**Search among crystals that contain gallium for a specified Debye temperature**

Using VASP 6.6.1 with SG4, 12 crystals that contain gallium are screened one at a time for a Debye temperature of 380.65 K, within 9.00 K.

Known values of the volume per atom, from earlier calculations, are as follows.

```
candidate,structure,volume per atom (Å³)
Ga3InSb4,P-43m,29.9
Ga2TeS2,I4_1md,24.9
Sc2GaAg,P4/mmm,19.0
Al4GaAs3P2,I-4m2,21.7
GaHgSbTe,R3m,31.2
GaHgSbSe,R3m,28.6
Sc2GaCu,P4/mmm,17.6
Ga2In5N7,R3m,14.3
GaAgHg2Te4,I-42m,32.1
Ga2TeSe2,I4_1md,27.9
MgAlGaO4,Imma,10.0
Sc2ZnGa,P4/mmm,18.1
```

As earlier results for crystals that contain gallium show, a larger volume per atom usually means a lower Debye temperature. Candidates are chosen with this in mind. First up is Ga2TeS2, at 238.18 K. The value is below target. A smaller volume per atom should help, so Sc2ZnGa (volume per atom 18.1 Å³) was run next and gives 387.79 K. The crystal meets the requirement, so no further candidates are checked. Total: two runs.